# AlInAs2 (R3m): biaxial strain in the (0001) plane required for a target density

At which biaxial strain in the (0001) plane does the density of AlInAs2 (R3m) come to 4.54 g/cm³, within 0.01 g/cm³? This is determined with optB88-vdW in VASP. The accessible settings are limited to -1, 0, +1 and +2 %.

The calculation at 0 % comes first and gives 4.60 g/cm³. As stretching a crystal usually lowers its density and the result so far is too high, the search moves to +2 %, giving 4.47 g/cm³. A linear estimate from the last two runs puts the target at about +0.9 %. The nearest setting available is +1 %, which gives 4.54 g/cm³. The result matches the target of 4.54 g/cm³ within tolerance, and no further runs are needed.